We look for the pressure that brings the lattice parameter b of MoSnO4F2 (Pmmm) to 4.11 Å (tolerance 0.01 Å), calculating with PBE in VASP. The choice is limited to 0, 2, 4 and 6 GPa. Settings in between can't be run.

At 0 GPa, the result is 4.14 Å. We are too high at the moment. Since pressure usually shortens the lattice parameters, 4 GPa is the sensible next step. It comes out at 4.09 Å. Drawing a straight line through the last two results gives roughly 2.4 GPa. The nearest setting we can use is 2 GPa, and it gives 4.11 Å. That is within the tolerance, so the search stops here.